This search determined the biaxial strain in the (100) plane at which the in-plane stress of TaNbW2C4 (P2/m) equalled 4.97 GPa within 0.50 GPa, using PET-OMat-S in UPET 0.3.1. At no setting other than -1, -0.5, +0.5 and +1 % was a run possible.

Starting at −1 %, the calculation returned −5.33 GPa. The result up to this point was too low. Because more stretching needs more tensile stress, the setting was changed to −0.5 %. This gave −2.66 GPa.

A linear estimate from the last two runs gave about +0.93 %, and the calculation was therefore made at +1 %, the nearest setting, yielding 5.07 GPa. This lay within the tolerance, and no further settings were tried.